Finding the strain along [111] under uniaxial stress that gives CuS2 (Pa-3) the wanted volume per atom

The goal is a volume per atom of 16.15 Å³ for CuS2 (Pa-3), within 0.01 Å³. We change the strain along [111] under uniaxial stress and calculate the volume per atom with PET-OMat-S, using UPET. The available settings are -3, -2, -1 and 0 %. No other values can be used.

At -2 %, the first run gives 16.22 Å³. The value so far is too high. Since stretching a crystal usually gives it more volume, we move to -3 %. It gives 16.15 Å³. That meets the target of 16.15 Å³. No more runs are needed.